The aim was to find the strain along [0001] under uniaxial stress for which the mean nearest-neighbour distance of CoNi4Si10 (R-3m) equals 2.286 Å within 0.001 Å. All runs used r2SCAN in VASP. Calculations are available only at the following settings: -2.25, -1.5, -0.75 and 0 %.

An initial calculation at 0 % yields 2.299 Å.

Because stretching a crystal usually moves its atoms apart, a value that is too high indicates on which side the target lies. The next run was therefore made at −1.5 % and yielded 2.286 Å.

With the target of 2.286 Å reproduced within the tolerance, the search is complete.